The target is a minimum direct gap of 2.539 eV for KGaSe2 (I-42d), within 0.010 eV, and the setting to find is the biaxial strain in the (001) plane. The runs used HSE06@PBE in GPAW. Before these calculations, the structures were relaxed with r2SCAN, a different method. Settings other than 0, +0.8, +1.6 and +2.4 % cannot be run.

Run one, at 0 %: 2.622 eV. With the first run at the limit of the range giving a value that was too high, every remaining setting lies on one side of it. Next in line was +0.8 %, which gave 2.541 eV. This lies within the tolerance of the target, which ends the search.